Target: a volume per atom of 12.552 Å³ for GaAgO2 (R-3m), within 0.020 Å³. The setting to vary is the biaxial strain in the (0001) plane. All runs use PBEsol in SIESTA. Settings are fixed in advance. They are 0, +0.75, +1.5 and +2.25 %, and runs are possible at these only.

The first run is at +1.5 %. It gives 12.412 Å³. So far the result is too low. Since stretching a crystal usually gives it more volume, the search moves to +2.25 %. That run gives 12.561 Å³.

The result meets the target of 12.552 Å³ within the tolerance. The search stops after two runs. By interpolation, the setting for exactly 12.552 Å³ is about +2.205 %.